The question is which of 14 point defects in crystals that contain selenium has a defect formation energy of 2.910 eV, within 0.100 eV. The defect formation energy is calculated with LDA in CP2K, for one candidate at a time.

For each candidate, the maximum shift of a host atom is already known from earlier calculations. The following table gives these values.

```
candidate,crystal structure,defect,max. shift of a host atom (Å)
CdPbSeS,R3m,"S-on-Se antisite, cell of 28 atoms",0.068
Ga2SeS,P6_3mc,"Se vacancy, −1.5% biaxial strain in the (0001) plane, cell of 31 atoms",0.208
ZrTiSe4,P2/m,"Zr vacancy, cell of 23 atoms",0.434
Sn2SeS3,P3m1,"Se vacancy, cell of 23 atoms",0.508
TiSeS,P3m1,"Se vacancy, cell of 26 atoms",0.251
BiSb3Se6,–,"Bi-on-Sb antisite (site 1 of 3), sheet, cell of 20 atoms",0.078
Ge2SnSe2S,P3m1,"Sn-on-Ge antisite (next to 3 S and 3 Se), cell of 24 atoms",0.102
Sn4SeS7,Cm,"Se-on-Sn antisite (site 4 of 4), cell of 24 atoms",0.029
Bi3TeSe2,P3m1,"Se vacancy (site 3 of 4), cell of 35 atoms",0.181
Se,P3_121,"Se vacancy, cell of 26 atoms",0.179
Sc2ZrAs2Se2,Pmmm,"Se vacancy (next to 2 Sc and 2 Zr), cell of 27 atoms",0.163
Sn4Se3S5,P3m1,"Se-on-Sn antisite (site 2 of 4), cell of 36 atoms",0.057
GeSeS,–,"S-on-Se antisite, sheet, cell of 36 atoms",0.035
Hg2SeS,P-4m2,"Se vacancy, cell of 31 atoms",0.841
```

Earlier work on point defects in crystals that contain selenium gives a rule. A larger maximum shift of a host atom mostly means a higher defect formation energy. The search follows this rule. The search starts with the Zr vacancy in ZrTiSe4. It gives 6.268 eV. The result is too high. The next candidate is the Se-on-Sn antisite in Sn4SeS7, with a smaller maximum shift of a host atom of 0.029 Å. It gives 1.722 eV. By a linear estimate, the target needs a maximum shift of a host atom of about 0.135 Å. Among the remaining crystals, the Se vacancy in Sc2ZrAs2Se2 is closest (0.163 Å). It gives 2.916 eV. This crystal fits. Three runs were made in all.